This report tracks a search among 13 crystals of space group Pmm2 for a density of 4.649 g/cm³ within 0.300 g/cm³, using PBE in VASP 6.6.1, one candidate per run. The mean atomic mass is available for all candidates:

```
candidate  mean atomic mass (u)
Na                        22.99
RbZr2Si3                  58.70
HfSn3O8                   55.22
MgO                       20.15
Al3BN2                    19.96
B4SbP3                    32.24
YRe3                     161.88
NdTl2P3                  107.65
Ti2B3                     25.63
Si4Se3                    49.89
Zr2AlSe4                  75.04
Ga3InAs4                  77.96
Na16H                     21.70
```

The choice is guided by earlier results for crystals of space group Pmm2: there, a higher mean atomic mass mostly means a higher density.

Run 1, MgO: 2.358 g/cm³. Too low. We move to a higher mean atomic mass and take Si4Se3 (49.89 u), which gives 3.116 g/cm³. A linear estimate from the last two results places the target near a mean atomic mass of 110.04 u. The closest remaining candidate is NdTl2P3, at 107.65 u, which gives 7.025 g/cm³. Linear estimate from the last two results: mean atomic mass about 72.54 u. Nearest remaining: Zr2AlSe4, with 75.04 u, giving 5.312 g/cm³. The last two results, joined by a straight line, point to a mean atomic mass near 62.42 u. Among those left, RbZr2Si3 at 58.70 u is closest, and it gives 3.958 g/cm³. The search has ended without a match. The results so far and the search rule put the wanted mean atomic mass between 58.70 u and 75.04 u, but no untried candidate falls in that range. The closest result came from Zr2AlSe4, with 5.312 g/cm³.